Which of 10 crystals that contain nitrogen has an effective hole mass of 0.617 mₑ, within 0.030 mₑ? Runs with PBE in CP2K test one candidate at a time. Known values of minimum direct gap from earlier calculations are given in the table for each candidate.

```
candidate,minimum direct gap (eV)
Y2ScGaN4 (R-3m),1.448
La4N3F3 (P2/m),1.049
HfSi5N8 (R-3m),1.901
ScAlIn2N4 (P2/m),1.194
YInN2 (I4_1/amd),1.252
Y3Sc2GaN6 (P3m1),1.017
ScAlN2 (P-4m2),2.933
Y2GaN3 (I4/mmm),0.841
YScInN3 (I4mm),0.675
Ga3AlN4 (Pm),2.194
```

Earlier data on crystals that contain nitrogen: minimum direct gap and effective hole mass mostly rise together. So a larger minimum direct gap points to a larger effective hole mass. This guides the selection.

1. Y2ScGaN4 is calculated first. The effective hole mass is 0.567 mₑ.
2. Too low. So the next candidate has a larger minimum direct gap. This is HfSi5N8, at 1.901 eV. Result: 0.619 mₑ.

This crystal is the one sought. The search ends.